I look for a mean nearest-neighbour distance of 2.8848 Å, within 0.0300 Å, among 10 crystals of two elements. The calculations are done with SevenNet-l3i5 in SevenNet 0.13.0, one crystal at a time. The table below lists the mean atomic mass of each candidate, which is already known.

```
candidate,structure,mean atomic mass (u)
SnO2,P6_3/mmc,50.24
Mn4C,Pm-3m,46.35
Pd3Pt2,Immm,141.88
TaMo,CsCl type,138.45
SnO2,rutile,50.24
Pt2Mo,Immm,162.04
Co5Pd,P-6m2,66.85
Ti3Sn,Cu3Au type,65.58
Au2Pt,I4/mmm,196.34
CrC,WC type,32.00
```

I rely on a pattern seen earlier for crystals of two elements: those with a higher mean atomic mass mostly show a larger mean nearest-neighbour distance.

To begin, I calculate Mn4C and obtain a mean nearest-neighbour distance of 2.0382 Å. The result is too low. The next candidate should have a higher mean atomic mass, so I take Pt2Mo, with 162.04 u, and obtain 2.7542 Å. From a linear estimate based on the last two results, the target should lie near a mean atomic mass of 183.14 u. The closest remaining candidate is Au2Pt (196.34 u). It gives 2.8683 Å. The result lies within the tolerance of the target, which makes this the crystal I wanted.